## Si (diamond): finding the right share of Si replaced by Ge for a target volume per atom

Here's the question. At what share of Si replaced by Ge does the volume per atom of Si (diamond) reach 23.9 Å³, within 0.2 Å³? We answer it with PET-OMat-S calculations in UPET. Runs are possible at 0, 12.5, 50, 75 and 100 %. That's the full list.

At 75 %, the result is 22.9 Å³. That's our starting point. That's too low. One run doesn't tell us which way to go. So we try 12.5 % next. It gives 20.8 Å³. Wrong direction. We turn around and try 100 %. Result: 24.0 Å³. That is within the tolerance. We stop here.